Which share of Te replaced by Se gives ZnCd3Te4 (P-43m) a mean nearest-neighbour distance of 2.60 Å, allowing 0.01 Å? The answer comes from calculations with PBE, run in VASP. Runs can only be done at 0, 25, 50, 75 and 100 %. Nothing in between is available.

At 50 %, the first calculation yields 2.64 Å.

The first value lies above the target. Which way to move is not yet known, so a second run follows at 0 %, with 2.76 Å.

Joining the last two results by a straight line gives about 67 % for the target. At 75 %, the nearest setting, the result is 2.60 Å.

This lies within the tolerance, and the search ends.